This entry searches 15 crystals that contain silicon for a bulk modulus of 58.97 GPa, within 7.00 GPa. Each candidate is calculated in turn with PET-OMat-S in UPET. The volumes per atom of the candidates come from earlier calculations. They are as follows.

| candidate | volume per atom (Å³) |
|---|---|
| SnSiO4 (C222_1) | 17.4 |
| Ce2FeRuSi2 (P-4m2) | 19.1 |
| NiPdSi2 (P4mm) | 13.0 |
| PdRuSi2 (P4/mmm) | 13.5 |
| Ti3Co2NiSi3 (Amm2) | 13.0 |
| Mg4SiGe (P4/mmm) | 21.7 |
| PdPtSi (P-62m) | 14.8 |
| Ni4SiGe3 (P2_1/m) | 13.3 |
| Si4Ge5Sn (Cm) | 23.4 |
| Hf3Si3N8 (R-3m) | 11.0 |
| NbVW2Si5 (Cm) | 14.2 |
| Co2RuSi6 (I4/mmm) | 13.7 |
| BaSrSi (half-Heusler) | 40.1 |
| SiGe5N8 (I-4) | 11.3 |
| Zr3Si3N8 (R3) | 12.0 |

Among crystals that contain silicon, those with a larger volume per atom mostly have a lower bulk modulus. The search uses this as a guide.

1. First candidate: Hf3Si3N8, with a bulk modulus of 230.54 GPa.
2. The result is above the target. The next candidate should have a larger volume per atom. Si4Ge5Sn, at 23.4 Å³, gives 63.82 GPa.

This crystal is the match. The search took two runs.